**A wanted maximum zone-centre phonon frequency without LO shift for GaInP2 (P3m1) by adjusting the strain along [0001] under uniaxial stress**

At which strain along [0001] under uniaxial stress does the maximum zone-centre phonon frequency without LO shift of GaInP2 (P3m1) reach 346.7 cm⁻¹, within 0.6 cm⁻¹? Runs with PBEsol in VASP 6.6.1 answer this. Runs are restricted to -1, -0.5, 0, +0.5 and +1 %, and the search is confined to these settings.

The first run, at 0 %, gives 352.7 cm⁻¹.

That is too high, and one run does not show which way to go, so a second run follows at -0.5 %. It gives 355.7 cm⁻¹.

A straight line through the last two runs reaches the target at about +1.00 %. The nearest available setting, +1 %, gives 346.5 cm⁻¹.

That result is within the tolerance, and the search stops after three runs.